The question is which of 12 crystals of space group P4/mmm that contain oxygen has a shear modulus of 18.4 GPa, within 3.0 GPa. The shear modulus is calculated for one candidate at a time with PBEsol in VASP.

The table below lists the mean nearest-neighbour distance of each candidate, as obtained in earlier calculations.

| candidate | mean nearest-neighbour distance (Å) |
|---|---|
| CuPbO2 | 2.125 |
| ZrSnPb2O6 | 2.211 |
| NaLaZr2O6 | 2.208 |
| KNa2AuO | 2.547 |
| PdGeO2 | 2.130 |
| NaLaTi2O6 | 2.077 |
| Y2ScAlO6 | 2.028 |
| CsLiNb2O6 | 2.167 |
| Sr2ZrTiO6 | 2.143 |
| Rb4KNaAu2O2 | 2.769 |
| RbLaSn2O6 | 2.194 |
| Ca3MgO4 | 2.233 |

Earlier results for crystals of space group P4/mmm that contain oxygen show that those with a larger mean nearest-neighbour distance mostly have a lower shear modulus. This guides the choice of candidates.

1. The first candidate is Y2ScAlO6, with a calculated shear modulus of 112.5 GPa.
2. As the value is too high, a candidate with a larger mean nearest-neighbour distance is selected, namely KNa2AuO, with 2.547 Å. Its result is 17.0 GPa.

With this result inside the tolerance, the search identifies this crystal as the one sought.